Target mean nearest-neighbour distance: a search among crystals that contain sodium

This workflow searches 11 crystals that contain sodium for a mean nearest-neighbour distance of 2.75 Å, accepting results within 0.03 Å. Each candidate is calculated in turn with r2SCAN in GPAW 26.7.0.

Each candidate's mean atomic mass has already been determined and is shown in the following table.

\begin{tabular}{lrr}
\hline
candidate & structure & mean atomic mass (u) \\
\hline
Na6SbPTe8 & Amm2 & 82.0 \\
NaBiPI & R3m & 97.5 \\
NaAuCl2 & P4/mmm & 72.7 \\
NaCu2 & cubic Laves & 50.0 \\
NaZnCO3F & P-6m2 & 23.9 \\
NaTaO3 & Fd-3m & 50.4 \\
NaLaPb2O6 & P4/mmm & 67.2 \\
Cs2NaAgF6 & Fm-3m & 51.1 \\
NaZnF3 & Pnma & 29.1 \\
Na4SrCS & P-6m2 & 32.0 \\
NaAlGe & half-Heusler & 40.9 \\
\hline
\end{tabular}

The search draws on a trend seen in earlier results for crystals that contain sodium, where a higher mean atomic mass mostly comes with a larger mean nearest-neighbour distance.

The search starts with Na6SbPTe8. Its mean nearest-neighbour distance comes out at 2.84 Å. Since the value is too high, NaAuCl2 is tried next because of its lower mean atomic mass of 72.7 u. Its result is 2.77 Å. This crystal meets the target of 2.75 Å, which concludes the search after two runs.